Cd2TeSe (P3m1): adjusting biaxial strain in the (0001) plane to reach a chosen density

We determine the biaxial strain in the (0001) plane for which the density of Cd2TeSe (P3m1) equals 5.698 g/cm³ within 0.010 g/cm³, and we do so by running PBEsol calculations in GPAW 26.7.0. For this question, the available settings are -1.5, 0, +1.5 and +3 %, and we cannot compute any values in between.

We begin with a run at 0 %, which gives 5.800 g/cm³. So far the result is too high. We know that stretching a crystal usually lowers its density. This points to +3 %, which yields 5.607 g/cm³. From a linear estimate based on the last two runs, we expect the target near +1.6 %. We run at +1.5 %, the closest available setting, and obtain 5.701 g/cm³. The search stops here, with three runs in total, because this value matches 5.698 g/cm³ closely enough.